### The mean nearest-neighbour distance of C (R-3m) as a function of the biaxial strain in the (0001) plane

We want to find the biaxial strain in the (0001) plane at which the mean nearest-neighbour distance of C (R-3m) reaches 1.4331 Å, within 0.0030 Å. To answer this, we run GFN1-xTB calculations in tblite 0.8.0. Keep in mind that runs are possible at -2, -1, 0, +1 and +2 % and at no other settings.

A first run at 0 % gives a value of 1.4189 Å. We know that stretching a crystal usually moves its atoms apart. With the current value too low, this points to +2 % as the next setting, and the run there gives 1.4473 Å.

A straight line through the last two runs reaches the target at about +1.0 %. The nearest setting available is +1 %, which gives 1.4331 Å. This is within the tolerance, so the search ends here.

To close, the runs are set out below in the sequence in which they were done.

| strain (%) | mean nearest-neighbour distance (Å) |
|---|---|
| 0 | 1.4189 |
| 2 | 1.4473 |
| 1 | 1.4331 |